The question is this. At which strain along [1-100] under uniaxial stress does the Fermi velocity of CuIr (WC type) reach 3.13 ×10⁵ m/s, within 0.01 ×10⁵ m/s? We answer it with calculations using LDA in Quantum ESPRESSO 7.5. The atomic positions and cell shapes had already been relaxed with PBEsol. The present calculations start from those structures. The choice is restricted. Runs are possible at -2.25, -1.5, -0.75 and 0 %, and not at values in between.

The search begins at 0 %, and this run gives 3.01 ×10⁵ m/s.

The opening run, at one extreme of the settings, fell short of the target. Because of this, only settings on one side are left. We try −0.75 % next and obtain 3.05 ×10⁵ m/s.

From the last two points, a straight line predicts the target at roughly −2.25 %. At −2.25 %, the nearest available setting, we get 3.13 ×10⁵ m/s.

The result lies within the tolerance, so no further runs are needed.